A target electron affinity among films that contain tellurium

Using PBEsol in Quantum ESPRESSO, candidates from 9 films that contain tellurium are calculated one after the other until one has an electron affinity within 0.050 eV of 4.040 eV.

Previous calculations give these band gaps for the candidates.

```
candidate           crystal structure                     film  band gap (eV)
HgCdTe2(110)                   Pmc2_1                    4.0 Å            1.3
Cd3Te2Se(10-10)                     –  12 Å, Se at the surface            1.1
LaTeF(100)                     P4/nmm                    4.3 Å            2.0
Ge3Sn2Te3S2(010)                   Cm                    4.1 Å            1.0
TaBiTe4(100)                   Pmn2_1                    7.8 Å            0.5
ScZn2Te3H(11-20)                P-6m2                    7.8 Å            0.7
Te5Se(100)                         C2                    5.9 Å            0.3
Cd2Pb3Te2S3(11-20)                R3m                    4.2 Å            1.7
Sb2TeSeS(010)                  P2_1/m                    4.1 Å            1.6
```

Among films that contain tellurium, a larger band gap has mostly gone with a smaller electron affinity in earlier results, so the choice is made with that in mind.

The search starts with Te5Se(100), whose electron affinity comes out at 4.976 eV. Too high. Next is Cd3Te2Se(10-10), which has a larger band gap (1.1 eV), giving 4.377 eV. The linear estimate from the last two results is a band gap of about 1.6 eV. Of the crystals left, Sb2TeSeS(010), at 1.6 eV, is nearest, and it gives 3.652 eV. A linear estimate from the last two results places the target near a band gap of 1.3 eV. The closest remaining candidate is HgCdTe2(110) (1.3 eV), which gives 3.877 eV. No crystal found for the target of 4.040 eV. According to the guiding rule and the results collected, a suitable crystal would have its band gap somewhere from 1.1 eV to 1.3 eV. None of the remaining untried candidates has a band gap in that window. Closest was HgCdTe2(110), at 3.877 eV.